**Finding a target density of states near the Fermi level in crystals that contain bismuth**

Goal: among 9 crystals that contain bismuth, find one whose density of states near the Fermi level is 7.08 states/eV per atom within 0.20 states/eV per atom. Calculations use LDA in PySCF, one crystal at a time. The relaxed structures come from PBEsol.

Known values of the mean atomic mass for the candidates:

```
candidate      structure  mean atomic mass (u)
BiTe           rock salt                   168
Nb2Ge2BiSb          P4mm                   110
HoBi           rock salt                   187
Cd2BiBr             P3m1                   128
AlGaBi2             P3m1                   129
BiFeO3               R3c                    63
ZrCu2Bi2           P-3m1                   127
ErNiBi      half-Heusler                   145
Rb3Bi              Fm-3m                   116
```

Among crystals that contain bismuth, mean atomic mass and density of states near the Fermi level mostly rise together: a higher mean atomic mass tends to mean a higher density of states near the Fermi level. This guides our choice.

The search begins with Rb3Bi. The result is 0.03 states/eV per atom. That falls short. A higher mean atomic mass should help, so we take HoBi with 187 u. It yields 7.16 states/eV per atom. This crystal fits, and the search is done after two runs.